Finding the biaxial strain in its plane that gives Ga2SeS (single layer) a chosen ionisation energy

What biaxial strain in its plane brings the ionisation energy of Ga2SeS (single layer) to 5.93 eV? We accept anything within 0.01 eV and find it with PBE calculations in GPAW 26.7.0. The list of possible settings is short: 0, +1, +2 and +3 %. Nothing outside that list can be run.

Starting at 0 %, we get 6.01 eV. Since the first run sat at one end of the range and its value was already too high, there is only one direction left to go. So we move to +2 %, which gives 5.93 eV. That falls within the tolerance, so we are done.